The aim is the biaxial strain in the (001) plane at which the mean nearest-neighbour distance of SiGe2Sn (Cm) comes to 2.474 Å, within 0.001 Å. The runs use GFN1-xTB in tblite 0.8.0. The accessible settings are limited to -1, 0, +1 and +2 %.

Run one, at 0 %: 2.481 Å. The value so far is too high. Since stretching a crystal usually moves its atoms apart, the next run uses -1 %, which gives 2.474 Å. The value falls within the tolerance, and no further runs are needed.